Which of 11 crystals that contain oxygen has a net spin moment per atom of 0.42 μB, within 0.01 μB? We calculate the net spin moment per atom for one candidate at a time with RPBE in VASP 6.6.1. The calculations start from structures that had already been relaxed with PBEsol. From earlier calculations, the density of states near the Fermi level of each candidate is already known, and the table below lists these values.

| candidate | structure | DOS within 0.2 eV of the Fermi level (states/eV per atom) |
|---|---|---|
| BaTi3O6 | R32 | 0.529 |
| CaRu2PbO6 | I-42m | 0.615 |
| VSO | Pmn2_1 | 0.461 |
| VTeO | Pmn2_1 | 0.579 |
| NbVO4 | Imm2 | 0.173 |
| FeRuSb2O6 | R3 | 0.642 |
| SrRu2PbO6 | I-42m | 0.493 |
| Sr2IrS2O2 | I4/mmm | 0.544 |
| VSeO | Pmn2_1 | 0.546 |
| La2AlRuO6 | P4/mmm | 0.281 |
| FeRuBi2O6 | R3 | 0.652 |

Among crystals that contain oxygen, a higher density of states near the Fermi level has mostly gone together with a larger net spin moment per atom in earlier results. This helps us decide which candidate to try.

SrRu2PbO6 goes first, with a net spin moment per atom of 0.34 μB. The result is below the target, so we pick a crystal with a higher density of states near the Fermi level. VTeO, at 0.579 states/eV per atom, gives 0.59 μB. The straight line through the last two results meets the target at a density of states near the Fermi level of about 0.521 states/eV per atom, so BaTi3O6, with 0.529 states/eV per atom, comes next. It gives 0.20 μB. Going by a linear estimate through the last two results, the target lies at a density of states near the Fermi level near 0.557 states/eV per atom. Among the remaining crystals, VSeO is closest with 0.546 states/eV per atom, and it gives 0.41 μB. Its value matches the target of 0.42 μB within the tolerance, so this is the crystal the search was meant to find.